The task here is to find, among 13 crystals that contain ruthenium, a crystal whose formation energy is −0.364 eV/atom within 0.050 eV/atom. Each candidate is calculated in turn with PBE in SIESTA 5.4.2. The following table gives the volume per atom for each candidate. All values come from earlier calculations.

\begin{tabular}{lr}
\hline
candidate & volume per atom (Å³) \\
\hline
TiAlRu2 (P4/mmm) & 14.193 \\
Pt5RuSiGe2 (Pm) & 15.614 \\
HgRu2Si (P4/mmm) & 15.069 \\
Ni2PdRuGe4 (Pm) & 14.980 \\
KRu2BiO6 (P4/mmm) & 12.456 \\
LaRuSi3 (I4mm) & 18.381 \\
Ta2CoRu (P4/mmm) & 15.312 \\
Na2RuO3 (C2/m) & 11.621 \\
Ba2NbRuO6 (Fm-3m) & 13.573 \\
CoNi2Ru2Si10 (Imm2) & 14.120 \\
TaRu3 (Cu3Au type) & 14.837 \\
CoNi2RuSi4 (Pm) & 12.592 \\
NiRuSi4 (R-3m) & 14.486 \\
\hline
\end{tabular}

We know from earlier results that, within crystals that contain ruthenium, a larger volume per atom usually comes with a higher formation energy, and we let this guide the choice.

We begin with NiRuSi4, whose formation energy comes out at −0.297 eV/atom. Too high. Following the rule of thumb, we move to a smaller volume per atom and calculate CoNi2Ru2Si10 (14.120 Å³), which gives −0.329 eV/atom. With this value inside the tolerance, the search is complete after two runs, and this crystal is the one sought.